### Choosing the share of P replaced by Sb that gives LaP (rock salt) a target lattice parameter a

The lattice parameter a of LaP (rock salt) is to be brought to 6.337 Å, within 0.020 Å, by choosing the share of P replaced by Sb. Calculations use PBE in SIESTA. Only the settings 0, 25, 50, 75 and 100 % are available for calculation.

A first calculation at 100 % gives 6.553 Å. A value that is too high at the end of the range leaves only one direction open. This was the case for the first run. The next run used 75 %. The calculation gave 6.443 Å. From a straight line through the last two results, the target lies at about 51 %. The next run is at 50 % and gives 6.327 Å. The deviation from 6.337 Å is within the tolerance. In total, the search took three runs.